Target: a Debye temperature of 215.1 K, within 4.0 K, among 11 crystals that contain arsenic. Each candidate is calculated separately with MACE-MPA-0+D3(BJ) in MACE 0.3.16.

For each candidate, the mean nearest-neighbour distance from earlier calculations is as follows.

```
candidate	structure	mean nearest-neighbour distance (Å)
Al4AsP3O16	I-4	1.6076
In6SbAs2P3	Cm	2.5907
AlGa5Sb2As4	P1	2.4890
Al3Ga3Sb2As3P	P31m	2.4448
Sr2Ca2As2O	I4/mmm	2.6221
AlGa3In2Sb3As3	Cm	2.5440
Ga3In2As5	Cm	2.4999
AlGaIn2Sb3As	Pm	2.6216
BeSnAs2	R3m	2.3729
Al2Ga3InAs6	C222	2.4723
GaIn4As5	R3m	2.5949
```

The selection uses a trend seen in earlier results for crystals that contain arsenic: a larger mean nearest-neighbour distance mostly comes with a lower Debye temperature.

First, Al4AsP3O16 is calculated, giving 383.4 K. Above target, so the next choice is AlGa3In2Sb3As3, with a larger mean nearest-neighbour distance of 2.5440 Å. It yields 240.4 K. Too high. Moving to a larger mean nearest-neighbour distance, AlGaIn2Sb3As (2.6216 Å) is calculated next and gives 213.9 K. This meets the target within the tolerance, and the search among the crystals ends here.